The question is which of 11 films that contain silicon has an ionisation energy of 4.1 eV, within 0.2 eV. The ionisation energy is calculated for one candidate at a time with PBE in SIESTA. Geometries were taken from a previous relaxation with PBEsol.

Earlier calculations provide band gap for all candidates, as summarised below.

\begin{tabular}{lrrr}
\hline
candidate & crystal structure & film & band gap (eV) \\
\hline
MgSiN2(100) & Pna2\_1 & 10.6 Å & 2.250 \\
HfSiC2(11-20) & P3m1 & 8.2 Å & 0.484 \\
Si5Ge4C(100) & Imm2 & 3.7 Å & 0.715 \\
Mg2SiSnN4(100) & I-4 & 4.7 Å & 0.903 \\
Al2SiGeO7(010) & Cm & 7.9 Å & 2.804 \\
Si3GeSnC3(11-20) & R3m & 6.7 Å & 0.230 \\
ZrSiC2(10-10) & P6\_3mc & 14.3 Å & 0.331 \\
Si3Ge2C(100) & Imm2 & 3.6 Å & 0.804 \\
Si3C(11-20) & P3m1 & 6.7 Å & 0.152 \\
SiO2(0001) & P3\_221 & 9.1 Å & 3.765 \\
SiCO4(110) & C222\_1 & 4.4 Å & 6.325 \\
\hline
\end{tabular}

The choice was guided by a trend seen in earlier results for films that contain silicon: a larger band gap mostly comes with a higher ionisation energy.

1. Starting with ZrSiC2(10-10), a value of 2.8 eV is found.
2. Too low a value is obtained, so the search moves to a larger band gap. MgSiN2(100), at 2.250 eV, gives 4.6 eV.
3. The value is too high. A candidate with a smaller band gap, Mg2SiSnN4(100) at 0.903 eV, was calculated next and yields 4.2 eV.

The search therefore stops here, since this is the crystal that was sought.